Tuning the mean nearest-neighbour distance of CuBiAsCl (R3m) by pressure

This section determines the pressure for which CuBiAsCl (R3m) has a mean nearest-neighbour distance of 2.443 Å, with a tolerance of 0.002 Å. The calculations were done with MACE 0.3.16 at the MACE-MPA-0+D3(BJ) level. Calculations are available only at the following settings: 0, 1, 2, 3 and 4 GPa.

A first calculation at 4 GPa yields 2.397 Å. Given that the present value is too low and that pressure usually brings the atoms closer together, the appropriate next setting is 3 GPa. It gives 2.407 Å.

A straight line through the last two points meets the target at about -0.6 GPa, so the next run is at 0 GPa, the nearest available setting. It gives 2.443 Å. The result is within the tolerance, so no further runs are needed. Total: three runs.